This report tracks a search among 14 films that contain silicon for a density of states near the Fermi level of 1.2 states/eV per atom within 0.1 states/eV per atom, using PBEsol in GPAW 26.7.0, one candidate per run.

Earlier calculations have already provided the mean nearest-neighbour distance of every candidate:

| candidate | crystal structure | film | mean nearest-neighbour distance (Å) |
|---|---|---|---|
| HfMo2Si6(001) | C222 | 6.5 Å | 2.5282 |
| W2MoSi5Ge(010) | Cm | 6.8 Å | 2.5437 |
| HfTi2Ta2Si2Ge2(001) | – | 13 Å, Ti at the surface | 2.6277 |
| TiCoSiGe(100) | Pmn2_1 | 3.8 Å | 2.3453 |
| SiGeC(11-20) | P3m1 | 6.6 Å | 1.9583 |
| TaW3Si8(010) | Cmmm | 11.8 Å | 2.5518 |
| WMoSi3Ge(010) | Amm2 | 6.9 Å | 2.5444 |
| NbSi2(0001) | P6_222 | 8.8 Å | 2.5646 |
| Si2GeC(11-20) | R3m | 8.4 Å | 2.0179 |
| NiSi(001) | P2_13 | 6.7 Å | 2.3029 |
| TaNbSi4(0001) | – | 9 Å, Nb at the surface | 2.5632 |
| YSi2(11-20) | P6/mmm | 4.1 Å | 2.6183 |
| TiMoSi4(001) | P2/c | 5.9 Å | 2.4558 |
| Ti2ZnSi(110) | Pmmm | 6.7 Å | 2.6725 |

For films that contain silicon, earlier results link a larger mean nearest-neighbour distance mostly to a higher density of states near the Fermi level. The next candidate is chosen accordingly.

Run 1, SiGeC(11-20): 0.2 states/eV per atom. The value falls short, so we choose a larger mean nearest-neighbour distance. Ti2ZnSi(110), with 2.6725 Å, gives 1.2 states/eV per atom. Ti2ZnSi(110) gives 1.2 states/eV per atom, which meets the target of 1.2 states/eV per atom. Total: two runs.